At what biaxial strain in the (001) plane does the in-plane stress of GaInP2 (P-4m2) reach -1.12 GPa, to within 0.20 GPa? We answer this with PET-OMat-S calculations in UPET 0.3.1. Calculations are available only at -2, -1, +1 and +2 %, so the answer has to be one of these settings.

Starting at +1 %, we find 1.00 GPa.

With the value too high, the relevant fact is that more stretching needs more tensile stress. Accordingly the next run uses -2 %, giving -2.17 GPa.

From a straight line through the two latest points, the target should lie at roughly -1.0 %. A run at -1 %, the nearest setting to this, yields -1.04 GPa.

Since this is within the tolerance of the target value, the search is complete after three runs.